The task was to find a crystal with a volume per atom of 28.4 Å³, within 0.7 Å³, among 12 crystals that contain gallium. Calculations used LDA in CP2K, one crystal after another.

For each candidate, the mean atomic mass was known in advance. The table gives it.

```json
[
  {"candidate": "GaInBi4Sb2Te12", "structure": "Pm", "mean atomic mass (u)": 139.8},
  {"candidate": "GaInAs2", "structure": "Pmn2_1", "mean atomic mass (u)": 83.6},
  {"candidate": "AlGaCu2Te4", "structure": "I-4", "mean atomic mass (u)": 91.8},
  {"candidate": "Ga3SbAs2", "structure": "I-4m2", "mean atomic mass (u)": 80.1},
  {"candidate": "GaMoO4", "structure": "Cmmm", "mean atomic mass (u)": 38.3},
  {"candidate": "Ga5SbAs2P2", "structure": "Imm2", "mean atomic mass (u)": 68.2},
  {"candidate": "Al3GaInN5", "structure": "R3m", "mean atomic mass (u)": 33.6},
  {"candidate": "CaGa2", "structure": "P6/mmm", "mean atomic mass (u)": 59.8},
  {"candidate": "Ga3Bi2P", "structure": "Imm2", "mean atomic mass (u)": 109.7},
  {"candidate": "GaIn3Sb2As2", "structure": "Pmm2", "mean atomic mass (u)": 100.9},
  {"candidate": "Ga2AsN", "structure": "R3m", "mean atomic mass (u)": 57.1},
  {"candidate": "GaIn2As3", "structure": "Imm2", "mean atomic mass (u)": 87.4}
]
```

The choice followed earlier results for crystals that contain gallium. In these, the volume per atom was mostly larger where the mean atomic mass was higher.

1. A first calculation on Ga2AsN gave a volume per atom of 16.4 Å³.
2. Below the target. A crystal with a higher mean atomic mass was needed. We took Ga3Bi2P (109.7 u), which gave 26.4 Å³.
3. That was too low. So a crystal with a higher mean atomic mass came next: GaInBi4Sb2Te12, with 139.8 u. It gave 31.6 Å³.

The target window for mean atomic mass was set at 109.7 u to 139.8 u. It followed from the earlier results and the rule that guided the search. No candidate left untried had a mean atomic mass inside it. The nearest value was Ga3Bi2P's, 26.4 Å³. The search ended there.